Using PBE in VASP, I calculate the Debye temperature of one candidate at a time, looking among 9 crystals of space group I-4m2 that contain phosphorus for a value of 324.28 K within 8.00 K. The table below lists the mean nearest-neighbour distance of every candidate, taken from earlier calculations.

```
candidate  mean nearest-neighbour distance (Å)
In3SbP2                                   2.65
In3AsP2                                   2.60
Al3AsP2                                   2.41
Ga3As2P                                   2.44
AlIn2As2P                                 2.54
Ga2TlP3                                   2.44
Ga3AsP2                                   2.41
AlGa2P3                                   2.38
GaIn2P3                                   2.49
```

Guide for the choice: in earlier results for crystals of space group I-4m2 that contain phosphorus, crystals with a larger mean nearest-neighbour distance have mostly had a lower Debye temperature. My first run is for Ga3As2P. The Debye temperature is 354.01 K. Too high. I pick GaIn2P3, with a larger mean nearest-neighbour distance of 2.49 Å, and get 325.30 K. It matches the target of 324.28 K, and I stop after two runs.